This part looks for the strain along [110] under uniaxial stress that gives Zn2AlNi3 (P4/mmm) a transverse strain of 0.49 %, within 0.10 %. All runs use PET-OMAD-S in UPET. The workflow supports runs at -2.4, -1.2, +1.2 and +2.4 % and at no other settings.

Our first run is at +2.4 % and gives -1.12 %. So far the result is too low. We know that a crystal that is stretched in one direction usually shrinks across it, and that points the search toward -1.2 %. The run with -1.2 % gave 0.44 %. That is within the tolerance, so the search stops here.